For AlN (wurtzite), the task is to find the biaxial strain in the (0001) plane at which the mean nearest-neighbour distance equals 1.9229 Å to within 0.0008 Å. The runs below are PBE calculations done in VASP 6.6.1. Calculations are available at 0, +1.5, +3 and +4.5 % and at no other settings.

The first run, at 0 %, gives 1.9016 Å. At this point the value is too low. It is known that stretching a crystal usually moves its atoms apart, so the search moves to +1.5 %. The result there is 1.9177 Å. We are closer now, but not yet there. Going further in the same direction, to +4.5 %, yields 1.9224 Å. This meets the tolerance, and the search finishes.

The following table shows each of the runs described above, in chronological order.

| strain (%) | mean nearest-neighbour distance (Å) |
|---|---|
| 0 | 1.9016 |
| 1.5 | 1.9177 |
| 4.5 | 1.9224 |